At which biaxial strain in the (001) plane does In2SiGeO7 (Cm) have a minimum direct gap of 2.11 eV, within 0.02 eV? This is determined with PBEsol calculations in GPAW. Only the following settings are available for runs: 0, +1.2, +2.4 and +3.6 %.

The first run, at +1.2 %, gives 2.36 eV. This is too high, and one run does not show which direction lowers it. A second run at +2.4 % gives 2.24 eV. From a straight line through the last two points, the target lies near +3.7 %. At +3.6 %, the nearest setting, the result is 2.11 eV. The target is met within the tolerance, which ends the search.